We have 9 crystals that contain carbon and want the one with a transverse speed of sound of 2.19 km/s, allowing 0.05 km/s. The transverse speed of sound is calculated with PET-MAD-S 1.6 in UPET for one candidate at a time. The table below lists the volume per atom for each candidate, taken from earlier calculations.

```
candidate           volume per atom (Å³)
Hf3NbC2N2 (Cm)                    11.839
Ta3NbC2 (C2/m)                    13.886
YHfC2 (R-3m)                      14.281
TiTa2W2C5 (I4/mmm)                10.601
Ta3NbC4 (Cmmm)                    11.140
HfNb2MoC4 (C2/m)                  11.245
Hf3TaSiC (Aem2)                   15.989
Cu2SeC2SN2 (Pm)                   18.109
Zr3CN2 (P-3m1)                    12.482
```

We pick candidates with one trend in mind. In earlier results for crystals that contain carbon, a larger volume per atom mostly came with a lower transverse speed of sound.

The first candidate is Ta3NbC4, and its transverse speed of sound comes out as 3.27 km/s. Since we are above the target, we move to a larger volume per atom and try YHfC2, with a volume per atom of 14.281 Å³. This gives 3.54 km/s. This goes against the rule of thumb: YHfC2 takes us further from the target. Clearly the volume per atom is not the only factor, and the search goes on. We need a lower result, which points to a larger volume per atom. Cu2SeC2SN2, with 18.109 Å³, gives 2.19 km/s. That meets the target of 2.19 km/s within the tolerance, so this is the crystal we wanted.